### Finding the share of Ge replaced by Si that gives Cu2Ge (P4/nmm) a chosen mean nearest-neighbour distance

In this example we want to find the share of Ge replaced by Si at which the mean nearest-neighbour distance of Cu2Ge (P4/nmm) comes to 2.386 Å, within 0.003 Å. We answer this with calculations using PET-OMAD-S in UPET 0.3.1. Only 0, 25, 50, 75 and 100 % are available as settings for the runs, and any answer must be chosen from among them.

At 75 %, the starting point of the search, the result is 2.379 Å. So far the result is too low. With only one point we do not know which way the setting should move, so a second run at 100 % follows, giving 2.363 Å. The step went the wrong way. A run at 50 %, on the opposite side, gives 2.396 Å. No setting hits the target 2.386 Å within the tolerance. It lies between the results for 50 % and 75 %, two neighbouring settings, and 75 % is the nearer of them, with 2.379 Å. A straight line between those two results would meet the target at about 65 %.